## Crystals that contain barium: search for a set elastic constant C13

This search looked for a crystal among 11 crystals that contain barium whose elastic constant C13 came to 45 GPa within 3 GPa, calculating each candidate in turn with PBEsol in Quantum ESPRESSO 7.5.

The formation energy of each candidate was known from earlier calculations and is listed in the table below.

| candidate | structure | formation energy (eV/atom) |
|---|---|---|
| Ba2CaB2O6 | R-3m | -2.933 |
| BaMoO4 | I4_1/a | -2.608 |
| BaHf2PbO6 | P4/mmm | -3.043 |
| Ba3Te2Se | P-6m2 | -1.816 |
| BaPH | R3m | -0.773 |
| BaSi2 | CdI2 type | -0.424 |
| Ba2CuClO2 | R-3m | -2.159 |
| Ba2ZrSnO6 | P4/mmm | -2.859 |
| BaGaSnH | P3m1 | -0.570 |
| BaFe2P2 | I4/mmm | -0.891 |
| Ba2CuIO2 | R-3m | -2.016 |

In earlier results for crystals that contain barium, those with a higher formation energy had mostly shown a lower elastic constant C13. The candidates were selected on this basis.

BaGaSnH was calculated first and gave 22 GPa. This was too low, so a crystal with a lower formation energy came next: Ba2CuIO2, with -2.016 eV/atom. It gave 30 GPa. The value lay below the target. BaMoO4, with a lower formation energy of -2.608 eV/atom, was calculated next and gave 46 GPa. The search ended with BaMoO4, whose result of 46 GPa met the target. In total, three runs were made.